### The minimum direct gap of crystals that contain tin and a search for a target value

We search 17 crystals that contain tin for one with a minimum direct gap of 1.1 eV. A deviation of up to 0.2 eV is accepted. Each candidate is calculated in turn with PBE0 in VASP 6.6.1. The crystal structures had been relaxed beforehand with a different method, r2SCAN.

The mean atomic mass of all candidates is already available. It is listed below.

```
candidate                  mean atomic mass (u)
Ba2TiSnO6 (Amm2)                          53.72
SnC (zinc blende)                         65.36
SnSiO4 (P321)                             35.13
Si7Sn (R3m)                               39.41
SrSnO3 (cubic perovskite)                 50.87
CdSnO3 (R-3)                              55.82
SiSn (zinc blende)                        73.40
La2Sn2O7 (Fd-3m)                          57.02
Ba2TiSnO6 (P4/mmm)                        53.72
BaHf2SnO6 (P4/mmm)                        70.90
Si2GeSnO8 (P-1)                           31.29
Ga2SnTe (I-42d)                           96.44
Ti2SnO6 (C2)                              34.49
Ge3SnTe4 (Cm)                            105.88
KScSn2O6 (Amm2)                           41.75
Hf3SnO8 (P-43m)                           65.18
HfSn2Pb3O9 (Cmmm)                         78.77
```

Earlier results for crystals that contain tin show a pattern. Those with a higher mean atomic mass mostly have a smaller minimum direct gap. This guides our choice among them.

We start with Ti2SnO6. The calculation gives 6.1 eV.

This is above the target. A higher mean atomic mass should help. Ga2SnTe has a mean atomic mass of 96.44 u, and its result is 1.1 eV.

The value meets the target of 1.1 eV. The search ends with this crystal.